For Mg2Sn (Fm-3m), the biaxial strain in the plane normal to [111] is sought at which the volume per atom equals 25.69 Å³, with a tolerance of 0.03 Å³. The values are obtained from calculations with PBEsol in the unnamed plane-wave code. Calculations can be performed only at the following settings: 0, +0.42, +0.83 and +2.08 %.

An initial calculation at +2.08 % yields 26.38 Å³. It is known that stretching a crystal usually gives it more volume. As the value at this stage is too high, the search proceeds to +0.42 %, which gives 25.75 Å³.

Although the previous step moved toward the target, it fell short. The search continues further at 0 %, which yields 25.60 Å³. Between the neighbouring settings 0 % and +0.42 % the computed value passes through the target of 25.69 Å³, but neither calculation comes within the tolerance. The best available result is that of +0.42 %, at 25.75 Å³, while a linear estimate between the two places the target near +0.25 %.